## Searching crystals of space group C2 for a wanted effective hole mass

The target was an effective hole mass of 2.34 mₑ, within 0.08 mₑ. The candidates were 14 crystals of space group C2. I calculated one at a time, with PBEsol in VASP 6.6.1. All crystal structures come from an earlier relaxation with PBE.

Below is what earlier calculations give for the minimum direct gap of each candidate.

| candidate | minimum direct gap (eV) |
|---|---|
| Zr3Hf3Ge2O16 | 4.20 |
| Al4N3F3 | 2.97 |
| YSc4InN6 | 1.39 |
| YScTa2O8 | 3.87 |
| YSc3Al2N6 | 1.30 |
| GaInTeSe | 0.38 |
| GeC2O6 | 4.44 |
| YSc4GaN6 | 1.26 |
| B3BiO6 | 4.17 |
| YSc2Al2GaN6 | 1.74 |
| Si3GeO8 | 4.44 |
| Ga3In2N5 | 0.48 |
| Si3Ge2O10 | 4.39 |
| LuYTa2O8 | 4.19 |

For crystals of space group C2, earlier results show a clear trend. A larger minimum direct gap usually means a larger effective hole mass. So I picked candidates with that in mind.

First up was YScTa2O8. The result was 1.98 mₑ. That is too low, so I picked a crystal with a larger minimum direct gap: Si3GeO8, at 4.44 eV. It gave 2.34 mₑ. That matches 2.34 mₑ within the tolerance. This is the one. It took two runs.